We seek the biaxial strain in the (001) plane at which SnO (P4/nmm) has a strain normal to the plane of -0.539 %. A deviation of 0.100 % is accepted. The strain normal to the plane is calculated with LDA, using CP2K. Calculations are available only at the following settings: -1.6, -0.8, +0.8 and +1.6 %.

A first calculation at -0.8 % yields 0.474 %.

The current value is too high. We recall that a crystal that is stretched in a plane usually gets thinner across it. This points to +1.6 % as the next setting, and the calculation gives -1.101 %.

The last two runs define a straight line. It meets the target at roughly +0.74 %. The closest setting available is +0.8 %, with a result of -0.528 %.

The target of -0.539 % is thus met. The search required three runs.